At which number of layers does GaS (P6_3/mmc) have a band gap of 2.001 eV, to within 0.040 eV? Calculations with r2SCAN+D3(BJ) in GPAW 26.7.0 are used to answer this. Relaxation of the structures had been done with PBE+D3(BJ) before this step. Runs are possible only at the following settings: 1, 2, 3 and 4 layers.

A first run at 3 layers comes out at 2.174 eV. That is too high, and one run does not show which way to go, so a second run follows at 1 layer. It gives 2.869 eV. The last change moved away from the target, and 4 layers, on the opposite side, gives 2.028 eV. With this result inside the tolerance, no further runs are needed.